The question is at which biaxial strain in the (001) plane the band gap of CuBS2 (I-42d) comes to 1.623 eV, within 0.020 eV. It was answered by calculations with LDA using GPAW. Before the present calculations, all structures had been relaxed using PBEsol. The settings available for the runs are limited to -2.4, -1.2, 0, +1.2 and +2.4 %.

The calculation at +2.4 %, the first of the series, gave 1.434 eV. With the first run placed at the end of the range and its value found to be too low, the settings on one side were excluded. The calculation at +1.2 % followed and gave 1.522 eV. According to a straight line through the two latest results, the target lies at about −0.2 %. At 0 %, the nearest possible setting, 1.629 eV was obtained. As this falls within the tolerance, no further settings were examined.

The table below gives every run in the sequence in which it was carried out.

```
strain (%)  band gap (eV)
2.4                 1.434
1.2                 1.522
0                   1.629
```